## Search over strain along [0001] under uniaxial stress for a target transverse strain of Cd4Hg2Se5S (P3m1)

Calculations with Stillinger-Weber in LAMMPS are used to find the strain along [0001] under uniaxial stress at which the transverse strain of Cd4Hg2Se5S (P3m1) comes to 0.106 %, within 0.030 %. Only the settings -1, -0.5, +0.5 and +1 % are available for the runs.

A first run was made at -1 %, giving 0.252 %. Because a crystal that is stretched in one direction usually shrinks across it, a value that is too high indicates on which side the next setting should lie. The run is therefore made with +0.5 %. It gives -0.129 %. According to a straight line through the last two points, the target lies at about -0.43 %. A run at the nearest setting, -0.5 %, yielded 0.123 %. This agrees with the target of 0.106 % within the tolerance. The search is therefore completed, after three runs.